For SiGe2 (P3m1), the question is which strain along [11-20] under uniaxial stress gives a uniaxial stress of 2.3 GPa within 0.2 GPa. Each run is a PET-OMAD-S calculation in UPET 0.3.1. The entries for this crystal cover -2, -1, +1 and +2 % and no other settings.

Starting at -2 %, the run gives -2.5 GPa. So far the value is too low. It is known that more stretching needs more tensile stress. Accordingly +1 % is tried next and yields 1.1 GPa. A linear estimate through the last two points gives about +2.0 %, so the next run is at +2 %. It yields 2.2 GPa. This satisfies the tolerance. No more settings are tried.